Which strain along [110] under uniaxial stress gives Sr3Hf2O7 (I4/mmm) a transverse strain of 0.7 %, within 0.1 %? Runs with PBE in VASP are used to find it. Runs are available only at -2.4, -1.2, +1.2 and +2.4 %.

At +2.4 %, the first run gives -0.6 %. So far the result is too low. Because a crystal that is stretched in one direction usually shrinks across it, the search moved to +1.2 %. That run gave -0.3 %. A straight line through the last two runs reaches the target at about -2.8 %. The nearest available setting is -2.4 %. It gives 0.7 %. No further runs are needed. The tolerance is met.